Finding the strain along [110] under uniaxial stress that sets the density of ErZn (CsCl type)

For ErZn (CsCl type), the strain along [110] under uniaxial stress is changed until the density is 9.016 g/cm³, within 0.010 g/cm³. All runs are done with PBEsol in VASP. Only the values -2, -1, 0, +1 and +2 % can be sampled in the calculations.

At 0 %, the first run gives 8.962 g/cm³.

The last value was too low. It is known that stretching a crystal usually lowers its density. This points to -1 % as the next setting. The run gave 9.014 g/cm³. The value is within the tolerance. No further runs are needed. The search took two runs.